Which of 8 films that contain zinc has an ionisation energy of 5.0 eV, within 0.1 eV? I calculate the ionisation energy with PBE in GPAW, one candidate at a time. The crystal structures used here had been relaxed beforehand with LDA. The band gap of each candidate is known from earlier calculations and is listed below.

| candidate | crystal structure | film | band gap (eV) |
|---|---|---|---|
| Mg2ZnCdO4(11-20) | P3m1 | 8.2 Å | 1.647 |
| ZnSnO3(001) | C2/m | 5.8 Å | 2.032 |
| ZnSnSb2(110) | I-42d | 4.4 Å | 0.482 |
| ZnSnP2(110) | I-42d | 3.9 Å | 1.171 |
| HgZnTe2(11-20) | R3m | 8.8 Å | 1.244 |
| ZnCdSb3I(010) | Cc | 5.0 Å | 0.868 |
| LiZnSb(11-20) | P6_3mc | 8.7 Å | 0.679 |
| ZnCd2Te2Se(010) | Imm2 | 4.3 Å | 1.744 |

I choose the next candidate using a trend seen earlier for films that contain zinc: where the band gap is larger, the ionisation energy is mostly higher as well.

I start with ZnCdSb3I(010), which gives 4.2 eV. That is too low, so I take a crystal with a larger band gap next: HgZnTe2(11-20), whose band gap is 1.244 eV. It gives 5.0 eV. This is the crystal I was looking for, so the search ends here.